### Screening of crystals of space group P6/mmm for a target value of elastic constant C13

Among 14 crystals of space group P6/mmm, a crystal with an elastic constant C13 of 90 GPa ± 6 GPa is sought. Candidates are calculated one after another using UPET 0.3.1 at the PET-OMAD-S level. The following values of volume per atom were taken from earlier calculations on the candidates.

```
candidate,volume per atom (Å³)
LuYCo6B4,10.4
InAg,22.1
BaLaSi4,22.6
NbB2,9.1
ZrNbB4,9.5
TaAl2,15.9
LaMg3Si2,21.5
TiNbB4,8.7
ZrHfBe10,10.1
CaSi2,19.8
Hf3TiB8,9.4
BaSrCd10,24.7
SrGa2,25.0
HfAl3B8,8.8
```

For crystals of space group P6/mmm, earlier results indicate that the elastic constant C13 is mostly lower where the volume per atom is larger. The candidates are chosen on this basis.

NbB2 was calculated first and yielded 175 GPa. To bring the value down, the search moved to a larger volume per atom: CaSi2, with 19.8 Å³, gave 22 GPa. A linear estimate from the last two points places the target near a volume per atom of 15.0 Å³. The closest remaining candidate is TaAl2, at 15.9 Å³, which yielded 88 GPa. This crystal reproduces 90 GPa within the tolerance and is therefore the one that was looked for.